Among 13 crystals of space group P3m1 that contain sulfur, which one has a lattice parameter a of 3.93 Å, within 0.02 Å? We calculate the lattice parameter a one candidate at a time with PBE+D3 in GPAW.

Here is the mean atomic mass for each candidate, known before we start:

```json
[
  {"candidate": "MgZn3Se2S2", "mean atomic mass (u)": 55.3},
  {"candidate": "Zn3HgSe2S2", "mean atomic mass (u)": 77.3},
  {"candidate": "Zn3CdSe2S2", "mean atomic mass (u)": 66.3},
  {"candidate": "Al4Se3S", "mean atomic mass (u)": 47.1},
  {"candidate": "SnSeS", "mean atomic mass (u)": 76.6},
  {"candidate": "GaInSeS", "mean atomic mass (u)": 73.9},
  {"candidate": "Cd2SeS", "mean atomic mass (u)": 84.0},
  {"candidate": "In4Se3S", "mean atomic mass (u)": 91.0},
  {"candidate": "Ga2SeS", "mean atomic mass (u)": 62.6},
  {"candidate": "Ga4Se3S", "mean atomic mass (u)": 68.5},
  {"candidate": "Ca2CdHgS4", "mean atomic mass (u)": 65.2},
  {"candidate": "Ga4Te3S", "mean atomic mass (u)": 86.7},
  {"candidate": "GaCuS2", "mean atomic mass (u)": 49.3}
]
```

Among earlier results for crystals of space group P3m1 that contain sulfur, those with a higher mean atomic mass mostly have a larger lattice parameter a, so that is what guides the choice here.

Our first pick is Ca2CdHgS4. It comes out at 4.31 Å. The result is too high, so a crystal with a lower mean atomic mass comes next: Al4Se3S, with a mean atomic mass of 47.1 u. It gives 3.71 Å. Following a straight line through the last two results lands at a mean atomic mass near 53.7 u. MgZn3Se2S2, at 55.3 u, is the nearest remaining match, and it gives 3.94 Å. That matches the target of 3.93 Å, so this is the crystal the search was after.